Which of 11 crystals of space group P3m1 has a minimum direct gap of 2.35 eV, within 0.10 eV, is settled here by calculating the candidates one after another with HSE06 in the unnamed code.

For each candidate, the formation energy is already known from earlier calculations and is given in the following table.

```
candidate    formation energy (eV/atom)
MgCdS2                           −1.179
LaZnAuSb2                        −0.712
MgHfN2                           −1.428
AgGaS2                           −0.481
GaB2SbAs2                         0.052
ZnS                              −0.974
ScAgS2                           −1.433
Al2Ga4Sb3P3                      −0.304
HfZnN2                           −1.057
RbGaSbH                          −0.382
ZrCdN2                           −0.798
```

Earlier results for crystals of space group P3m1 show that those with a higher formation energy mostly have a smaller minimum direct gap. This guides the choice among the candidates.

For LaZnAuSb2, the first candidate, the minimum direct gap comes out as 0.20 eV. To bring the value up, the next candidate is ScAgS2, whose formation energy is lower at −1.433 eV/atom. The result is 3.07 eV. Linear estimation from the last two results gives a formation energy of about −1.252 eV/atom. Of the remaining crystals, MgCdS2, at −1.179 eV/atom, lies nearest, and it yields 3.02 eV. Next comes ZnS, chosen for its higher formation energy of −0.974 eV/atom because the last result was too high, and it yields 3.28 eV. Moving away from the target, the result for ZnS runs against the rule of thumb, and formation energy evidently is not all that counts. The search goes on. With the value too high, ZrCdN2 follows, having a higher formation energy of −0.798 eV/atom. It gives 2.41 eV. The tolerance is satisfied, which identifies this crystal as the one the search was looking for.